### Determination of the strain along [001] under uniaxial stress at which Cu3N (ReO3 type) attains a target uniaxial stress

The question addressed was at which strain along [001] under uniaxial stress the uniaxial stress of Cu3N (ReO3 type) attains −1.36 GPa, within 0.20 GPa. It was answered by PET-OMat-S calculations performed with UPET. For this search, computations are limited to the settings -1, -0.5, +0.5 and +1 %.

The first run, at −1 %, gave −2.52 GPa. So far the result is too low. It is known that more stretching needs more tensile stress. Accordingly, −0.5 % is chosen as the next setting, and −1.25 GPa is obtained.

This lies within the tolerance, and the search is ended. Interpolation between the runs places the exact target of −1.36 GPa at about −0.543 %.